Among 15 films with (11-20) faces, one with an ionisation energy of 5.1 eV is sought. The tolerance is 0.1 eV. Candidates are calculated one after another with HSEsol in the unnamed code. A prior relaxation with PBE provided the structures for these calculations.

The band gap of each candidate is known from earlier calculations. The table lists these values.

\begin{tabular}{lrrr}
\hline
candidate & crystal structure & film & band gap (eV) \\
\hline
Ga3SbAs2(11-20) & P3m1 & 4.2 Å & 1.9 \\
ScInN2(11-20) & – & 7 Å, Sc at the surface & 2.3 \\
Al2Ga2InSb5(11-20) & R3m & 8.9 Å & 1.2 \\
AlInCu2O4(11-20) & P-3m1 & 6.2 Å & 1.7 \\
ZnAlInO4(11-20) & R3m & 6.6 Å & 3.2 \\
MgZn2O3(11-20) & P3m1 & 9.8 Å & 3.1 \\
Si2GeSn(11-20) & P3m1 & 10.3 Å, H-capped & 1.6 \\
CsKPtBr3Cl3(11-20) & R3m & 3.7 Å & 3.2 \\
AlInO3(11-20) & R3m & 9.8 Å & 2.7 \\
SnPb4Te2Se3(11-20) & R3m & 8.9 Å & 1.4 \\
CoAgO2(11-20) & P6\_3/mmc & 4.3 Å & 1.4 \\
ZnHg2SeS2(11-20) & P3m1 & 8.3 Å & 1.7 \\
YScIn2N4(11-20) & – & 7 Å, Y at the surface & 2.1 \\
HgZnTe2(11-20) & R3m & 11.3 Å & 1.5 \\
Si3Sn(11-20) & R3m & 12.2 Å, H-capped & 1.4 \\
\hline
\end{tabular}

Among films with (11-20) faces, a larger band gap mostly goes with a higher ionisation energy. The search uses this to pick candidates.

Candidate 1 is HgZnTe2(11-20), with an ionisation energy of 5.6 eV.

The target is lower than this. A smaller band gap is needed. Al2Ga2InSb5(11-20), with 1.2 eV, yields 5.1 eV.

This value is close enough to the target. No further crystal is checked.